## Biaxial strain in the (110) plane as a handle on the strain normal to the plane of Sc2AlN3 (I4/mmm)

Let's find, for Sc2AlN3 (I4/mmm), the biaxial strain in the (110) plane at which the strain normal to the plane is 1.51 %, allowing 0.20 % either way. The calculations are done with PBE in Quantum ESPRESSO. Our options for the calculation are -2.4, -1.2, +1.2 and +2.4 %. Any answer has to be one of these.

We start at -1.2 % and get 0.77 %. We are too low at this point. The physics helps here: a crystal that is stretched in a plane usually gets thinner across it. So we move to -2.4 %, and that gives 1.61 %. Here the result is inside the tolerance, and the search is done after two runs. Between the runs, an interpolation puts exactly 1.51 % at about -2.26 %.